# The pressure needed for a given volume per atom of Y2BrNF2 (P-6m2)

At which pressure does the volume per atom of Y2BrNF2 (P-6m2) reach 16.11 Å³, within 0.04 Å³? Calculations with LDA in Quantum ESPRESSO answer the question. Calculations are available only at 0, 1.5, 3 and 4.5 GPa.

The search begins at 1.5 GPa, which gives 16.56 Å³. So far the value is too high. It is known that pressure lowers the volume per atom, and this points to 3 GPa as the next setting. The calculation there gives 16.33 Å³. The last two runs, joined by a straight line, point to about 4.4 GPa. The nearest setting on offer is 4.5 GPa. It gives 16.11 Å³. The target is reached within the tolerance, and the search finishes here.